Among 12 crystals that contain titanium, one with a density of 6.58 g/cm³, to within 0.20 g/cm³, is sought. Each candidate is calculated in turn with PBE in VASP. Below, each candidate is listed with its known mean atomic mass.

```
candidate           mean atomic mass (u)
Hf3TiW8 (R3m)                        171
Ti4CN3 (R-3m)                         31
ZrTiMoN3 (P3m1)                       46
Hf2TiS6 (Immm)                        66
TiZnBi2O6 (Amm2)                      63
Ti5Sn3 (P6_3/mcm)                     74
TiPdSi2 (Pmn2_1)                      53
TiAl2Ag (P-6m2)                       52
Ti3AlC2 (P6_3/mmc)                    32
Sr2TiSnO6 (Pmm2)                      44
TiNiSiGe (Pmn2_1)                     52
Hf2TiN3 (Immm)                        74
```

Earlier data on crystals that contain titanium show that the density is mostly higher where the mean atomic mass is higher. This holds for crystals that contain titanium and directs the search.

TiPdSi2 comes first and gives a density of 5.99 g/cm³.

With the value too low, the next candidate is TiZnBi2O6, with a higher mean atomic mass (63 u). It yields 6.65 g/cm³.

This is the crystal that was looked for, and the search ends.